# The density of Mn3OF5 (P-1) as a function of biaxial strain in the (001) plane

We want to find the biaxial strain in the (001) plane at which the density of Mn3OF5 (P-1) comes to 4.205 g/cm³, to within 0.010 g/cm³, and use PBEsol calculations in the unnamed plane-wave code for this purpose. Runs exist for 0, +1.5, +3 and +4.5 % and for no other settings, so the question has to be answered on this grid.

We start at +4.5 % and obtain 4.008 g/cm³. As stretching a crystal usually lowers its density, and the present value is too low, the search moves towards +3 %. With this setting we obtain 4.075 g/cm³. The linear estimate from the last two runs is about +0.1 %. The nearest available setting is 0 %, and there the value is 4.205 g/cm³. This result is close enough to the target of 4.205 g/cm³, and the search stops after three runs.